### Reaching a chosen electron affinity in CdTe (zinc blende) by adjusting thickness of a film with (110) faces

Our aim is to tune the thickness of a film with (110) faces until the electron affinity of CdTe (zinc blende) equals 3.571 eV within 0.030 eV, with every step computed using HSE06@PBE in GPAW. Before these calculations, the crystal structures had been relaxed with a different method, namely PBE. Runs can be made at 4.7, 7, 9.3 and 11.7 Å, but not at values in between or beyond these.

The search opens with a run at 9.3 Å, and the result is 3.692 eV.

So far the value is above the target. To learn which way to go, we make a second run at 11.7 Å, and it returns 3.793 eV.

Turning back to the other side follows from the last step having gone the wrong way. At 7 Å the result is 3.582 eV.

This meets the target of 3.571 eV within the tolerance, and so the search is finished.